The question here concerns Al2Ir (antifluorite): for what strain along [111] under uniaxial stress is its transverse strain equal to 0.7 %, within 0.1 %? I address it with r2SCAN-L, as implemented in VASP. The available data are limited to the settings -2, -1, +1 and +2 %.

At +1 %, the starting point, the result is -0.4 %. The value so far is too low. Since a crystal that is stretched in one direction usually shrinks across it, I move to -2 %, which gives 0.7 %. The result falls within the tolerance, and two runs were enough to reach it.